At what strain along [110] under uniaxial stress does the band gap of Ba2Hf2SO5 (I4/mmm) reach 2.001 eV, to within 0.005 eV? We answer this with calculations using PBE in SIESTA. The runs are restricted to -2.25, -1.5, -0.75 and 0 %, and no other settings can be used.

The first run, at −0.75 %, gives 2.072 eV.

The value is too high. A second run, at −1.5 %, is needed to see which direction helps, and it gives 2.035 eV.

A linear estimate from the last two runs puts the target at about −2.19 %. The nearest setting we can use is −2.25 %, giving 1.998 eV.

As this falls within the tolerance, we stop the search, having made three runs in total.

All of the runs mentioned in this section are set out in the table below, in order of when they were carried out.

```
strain (%),band gap (eV)
-0.75,2.072
-1.5,2.035
-2.25,1.998
```